To find a crystal among 10 crystals that contain aluminium with a formation energy of -0.26 eV/atom to within 0.05 eV/atom, sequential PBE calculations were carried out in VASP.

For each candidate, the volume per atom had been obtained in earlier calculations. These values are shown below.

| candidate | structure | volume per atom (Å³) |
|---|---|---|
| Al2TeO6 | P-42_1m | 10.30 |
| MnAlCoMo | P-43m | 12.66 |
| LiAl2FeNi2 | Pm | 12.04 |
| Al2InP3 | R3 | 22.54 |
| AlGa2BN4 | Pm | 9.93 |
| AlInBiAs | R3m | 31.32 |
| YAl2N3 | Cm | 12.84 |
| Al2Tl2CoAu | R-3m | 21.66 |
| Cr3AlB4 | Pmmm | 8.73 |
| AlGa4Sb2AsP2 | Cm | 24.76 |

The selection relied on a trend observed earlier for crystals that contain aluminium: where the volume per atom was larger, the formation energy was mostly higher as well. The search started with YAl2N3 and obtained -1.29 eV/atom. This result was too low, so a crystal with a larger volume per atom was taken next: Al2InP3, with 22.54 Å³, gave -0.48 eV/atom. A linear estimate from the last two results indicated a volume per atom of about 25.17 Å³. The nearest remaining candidate, AlGa4Sb2AsP2 (24.76 Å³), yielded -0.28 eV/atom. The result met the target of -0.26 eV/atom within the tolerance, and this crystal was taken as the one sought.